# Selecting among crystals that contain tantalum by band gap

Among 12 crystals that contain tantalum, we seek one with a band gap of 3.647 eV, allowing a deviation of 0.100 eV. Each candidate is calculated separately with PBE0, using VASP 6.6.1. The calculations start from crystal structures that had previously been relaxed with PBEsol. The following table lists the candidates together with their mean atomic masses, which were available beforehand.

```
candidate	structure	mean atomic mass (u)
ScTaO4	Pc	48.3
Ba2TaBiO6	Pmm2	76.1
Rb2TaNbO6	Fm-3m	54.1
LuTaO4	I-4m2	70.0
LiTaO3	R3c	47.2
ScTaO4	P-4m2	48.3
LiTaGeO5	C2/c	42.6
LaTaO4	P-4m2	64.0
LaScTaNbO8	I-4	48.8
TaNbTe8	P422	129.5
K2TaNbO6	Fm-3m	44.8
TaVCdO6	Cm	48.9
```

In earlier results for crystals that contain tantalum, a smaller band gap mostly appears together with a higher mean atomic mass, and the search used this relation to decide which candidates to calculate.

For TaNbTe8, the first crystal tried, the result is 0.000 eV. The result is too low. A crystal with a lower mean atomic mass is chosen next, namely Ba2TaBiO6, with 76.1 u, and the calculation gives 3.616 eV. This crystal is therefore the one the search was looking for, found after two runs.